## Films that contain hydrogen screened for a target ionisation energy

One candidate at a time, HSE06@PBE calculations in GPAW are used to find which of 11 films that contain hydrogen reaches an ionisation energy of 6.1 eV, to within 0.2 eV. Prior to these calculations, all structures had been relaxed with PBEsol.

Values of band gap for the candidates are known from earlier calculations and are given in the following table.

```
candidate	crystal structure	film	band gap (eV)
BaPbH2Cl2(100)	–	9 Å, Pb at the surface	2.9
NaH(001)	rock salt	12.0 Å	4.1
Mg2OsH6(111)	Fm-3m	3.8 Å	5.1
K2PtH4(100)	I4/mmm	5.7 Å	4.2
NaLi2H3(10-10)	P-3m1	5.3 Å	3.6
CsHF2(100)	I4/mcm	9.2 Å	8.3
Sr2MgH6(10-10)	–	9 Å, H at the surface	2.4
Rb4HCl3(110)	P4/mmm	16.1 Å	3.8
Na2LiH3S3(100)	–	11 Å, Li at the surface	4.2
Na2AgH3S3(100)	–	11 Å, Ag at the surface	2.9
Li3Al3H2F10(110)	–	9 Å, H at the surface	7.1
```

The selection was guided by earlier results for films that contain hydrogen, according to which those with a larger band gap mostly have a higher ionisation energy. The first candidate is CsHF2(100). Its ionisation energy comes out as 9.2 eV. Since the result is too high, Mg2OsH6(111) follows, its band gap being smaller at 5.1 eV. It gives 6.1 eV. The crystal sought is therefore this one. No further candidates were examined.